Here's the question. We have 11 crystals of three elements. Which one has a maximum zone-centre phonon frequency without LO shift of 323.13 cm⁻¹, within 30.00 cm⁻¹? We calculate the maximum zone-centre phonon frequency without LO shift with MACE-MPA-0 in MACE 0.3.16, one candidate at a time.

Here is what earlier calculations give for the volume per atom of each candidate.

| candidate | structure | volume per atom (Å³) |
|---|---|---|
| Cs6I4O | R-3c | 51.5 |
| Ni3Se2S | Cmcm | 17.0 |
| Cr3PO7 | R3m | 11.9 |
| TaSi7C8 | R3m | 11.0 |
| ZnNiPd2 | P4/mmm | 13.9 |
| Sc3AlO | Pm-3m | 17.0 |
| Ta2NbC3 | Ima2 | 12.4 |
| NbRuN2 | I4_1/amd | 10.2 |
| MgTiN2 | I-42d | 12.8 |
| AuB3O6 | C2 | 12.3 |
| CoRuSn4 | P4/mmm | 20.5 |

Earlier results for crystals of three elements show a pattern. Those with a larger volume per atom mostly have a lower maximum zone-centre phonon frequency without LO shift. We use that to pick the next candidate. We start with MgTiN2. Its maximum zone-centre phonon frequency without LO shift comes out at 741.75 cm⁻¹. That's above the target. We go for a larger volume per atom: CoRuSn4, with 20.5 Å³. Result: 169.23 cm⁻¹. Below target. Next is Ni3Se2S, whose volume per atom is smaller, at 17.0 Å³. We get 327.41 cm⁻¹. So this is the crystal we were looking for.